At which pressure does GaP (wurtzite) attain a density of 4.222 g/cm³, to within 0.005 g/cm³? This was determined from r2SCAN calculations performed with the unnamed code. Calculations are available only at the following settings: 0, 0.5, 1, 1.5 and 2 GPa.

The search started at 1 GPa with a result of 4.174 g/cm³.

It is known that pressure raises the density. As the value so far was too low, the search moved to 2 GPa, where the result was 4.219 g/cm³. The result is within the tolerance, so no further runs were required.